### Finding the biaxial strain in the (0001) plane that gives SiPb5C2 (P3m1) a chosen mean nearest-neighbour distance

Which biaxial strain in the (0001) plane gives SiPb5C2 (P3m1) a mean nearest-neighbour distance of 2.493 Å? We accept any result within 0.001 Å. To find out, we run r2SCAN calculations in the unnamed code. Only the following settings can be chosen for a run: -1.5, -0.75, 0, +0.75 and +1.5 %.

We begin at 0 %. The first run gives 2.498 Å.

The current value is too high. Here the physics helps, since stretching a crystal usually moves its atoms apart. The next setting is therefore -0.75 %. It gives 2.493 Å. The result is close enough to the target of 2.493 Å. We can stop the search now.